Target: an effective electron mass of 0.227 mₑ, within 0.010 mₑ. Candidates: 10 crystals of space group C2/m that contain sulfur. Each is calculated in turn with PBE in CP2K.

Each candidate's band gap is already known from earlier calculations, as listed below.

| candidate | band gap (eV) |
|---|---|
| TaPb2SbS6 | 0.348 |
| Sr2PtSO6 | 1.801 |
| Cd2SeSO8 | 1.784 |
| TaPb2BiS6 | 0.474 |
| TiPt2SnS8 | 0.423 |
| Pb6SeS5 | 0.409 |
| Pb2SO5 | 3.098 |
| RbAu3S2 | 1.259 |
| YTaPb2S6 | 0.709 |
| TlAu3S2 | 0.727 |

Among crystals of space group C2/m that contain sulfur, a larger band gap has mostly gone with a larger effective electron mass in earlier results. The choice follows this trend. For YTaPb2S6, the first candidate, the effective electron mass comes out as 0.456 mₑ. The result exceeds the target, so a crystal with a smaller band gap follows. TaPb2SbS6, with 0.348 eV, gives 0.233 mₑ. This is the crystal that was looked for, so the search ends.